The task in this entry is to find, among 11 crystals of space group Cc, one whose minimum direct gap is 2.964 eV within 0.100 eV. Each candidate is calculated separately with PBE in CP2K. The structures used here had been relaxed beforehand with PBEsol, not with the method of the calculations themselves. The mean atomic mass of each candidate is already known and is listed below.

<table>
<tr><th>candidate</th><th>mean atomic mass (u)</th></tr>
<tr><td>SiGeN2O</td><td>28.9</td></tr>
<tr><td>SiSnN2O</td><td>38.2</td></tr>
<tr><td>TiSiN2O</td><td>24.0</td></tr>
<tr><td>Ge2N2O</td><td>37.9</td></tr>
<tr><td>ZrSiN2O</td><td>32.7</td></tr>
<tr><td>Ga3P2N</td><td>47.5</td></tr>
<tr><td>SiGe5N8</td><td>35.9</td></tr>
<tr><td>SiGe5P8</td><td>45.6</td></tr>
<tr><td>Ge2SnN4</td><td>45.7</td></tr>
<tr><td>Al3As2P</td><td>43.6</td></tr>
<tr><td>AlAuS3</td><td>64.0</td></tr>
</table>

For crystals of space group Cc, earlier results show that a smaller minimum direct gap mostly comes with a higher mean atomic mass. This guides my choice among the candidates.

The first candidate is Ge2SnN4, and its minimum direct gap comes out as 1.062 eV. The value falls short of the target. Next comes ZrSiN2O, with a lower mean atomic mass of 32.7 u, and it gives 3.405 eV. On a straight line through the last two results the target lies at a mean atomic mass of about 35.1 u, so I go to SiGe5N8, which comes nearest among the rest at 35.9 u. It yields 2.930 eV. This crystal meets the target of 2.964 eV, so the search ends here.